### Adjusting the biaxial strain in the (100) plane to reach a target density in SiGeN2O (Cm)

Here we search for the biaxial strain in the (100) plane that gives SiGeN2O (Cm) a density of 3.821 g/cm³, to within 0.008 g/cm³. The calculations are done with r2SCAN, using VASP 6.6.1. To answer this, we work with a short list of settings: -2.25, -1.5, -0.75 and 0 %. No other settings can be used for the runs.

The first run, at 0 %, gives 3.712 g/cm³.
At this point the result is too low. Here a basic fact helps us: stretching a crystal usually lowers its density. Following it, we choose -1.5 % for the next run and obtain 3.816 g/cm³.
We have reached 3.821 g/cm³ within the tolerance, and the search ends here.